The mean nearest-neighbour distance of CaCu2O3 (Pmmn) depends on the strain along [100] under uniaxial stress. We look for the strain along [100] under uniaxial stress that gives 1.917 Å, within 0.001 Å. For this we run PET-OMAD-S calculations in UPET. The runs are limited to -3, -1.5, 0, +1.5 and +3 %.

At 0 %, the first run gives 1.921 Å.

This value is too high. One run does not show which way to go. So we make a second run at +1.5 %. It gives 1.917 Å. The tolerance is met. The search took two runs in total.